Target: a maximum gap near the Fermi level of 6.580 eV (within 0.100 eV) among 12 point defects in crystals that contain hydrogen. Candidates are calculated one at a time with PBE using VASP.

Earlier calculations provide the change in volume per atom for all candidates, as shown here.

```
candidate,crystal structure,defect,change in volume (%)
MgH2SeO5,C2/c,"S-doped, cell of 36 atoms",-2.1
KVH3,cubic perovskite,"Cr-doped, cell of 40 atoms",0.1
CaH2CClO3,C2/m,"Te-doped, cell of 32 atoms",3.7
InHF2,P4/mmm,12.5% O,0.9
CsAlH4,Pnma,"Ge-doped, cell of 24 atoms",-0.8
ZnSiH6,Imma,"F-doped, cell of 32 atoms",1.3
Li4H3BrO3,P2_1/m,12.5% Co,-0.1
YHSe,P-6m2,"Ca-doped, +0.5% biaxial strain in the (0001) plane, cell of 24 atoms",0.1
NaH2N,Fddd,"C-doped, cell of 32 atoms",2.0
LiH,rock salt,"Mn-doped, cell of 54 atoms",-1.6
BaAlSiH,P3m1,"Ge-doped, +0.5% biaxial strain in the (0001) plane, cell of 36 atoms",0.1
CsHF2,I4/mcm,"Rb-doped, cell of 32 atoms",-1.9
```

Among point defects in crystals that contain hydrogen, a larger change in volume per atom has mostly gone with a smaller maximum gap near the Fermi level in earlier results. The choice of the next candidate relies on this, within point defects in crystals that contain hydrogen only.

1. First candidate: InHF2 with 12.5% O, giving 0.638 eV.
2. The next candidate, Rb-doped CsHF2, has a smaller change in volume per atom of -1.9 % and gives 6.525 eV.

The value lies within the tolerance, so this crystal is the answer to the search.